Here's the question. At what thickness of a film with (110) faces does the mean nearest-neighbour distance of NiIr (P4/mmm) reach 2.5652 Å, within 0.0030 Å? We answer it with PBE calculations in VASP. We can't pick any setting we like. We can run at 3.8, 7.5, 11.3 and 15.1 Å, and only there.

At 3.8 Å, the result is 2.4968 Å. That's our starting point.
Too low at the extreme setting. So we can drop that end and look only the other way. 7.5 Å is next. The result is 2.5498 Å.
The value moved toward the target but stopped short. So we try 11.3 Å, further along. It gives 2.5631 Å.
That is close enough to 2.5652 Å. The search is done after three runs.